The problem is to find the strain along [001] under uniaxial stress at which the mean nearest-neighbour distance of GeO2 (rutile) reaches 1.873 Å, within 0.001 Å. Calculations with PET-OMAD-S in UPET 0.3.1 are used to answer it. The search is restricted to the settings at which runs can be performed, namely -3.6, -2.4, -1.2 and 0 %.

The calculation at 0 %, our starting point, gives 1.884 Å.

Because stretching a crystal usually moves its atoms apart, a result that is too high tells us on which side of the current setting to look. The next run uses -1.2 % and yields 1.873 Å. This agrees with the target within the tolerance, and the search concludes.